**Finding the strain along [1-100] under uniaxial stress that gives WS2 (R3m) a chosen volume per atom**

At which strain along [1-100] under uniaxial stress does the volume per atom of WS2 (R3m) come to 18.006 Å³, within 0.008 Å³? We determine this with r2SCAN+D3(BJ) in VASP 6.6.1. Only the settings 0, +0.5, +1 and +1.5 % are open to calculation.

The first run, at +1 %, gives 18.057 Å³.

The value so far is too high. Since stretching a crystal usually gives it more volume, the next run moves to +0.5 %, which gives 18.006 Å³.

With this value inside the tolerance, no further run is needed.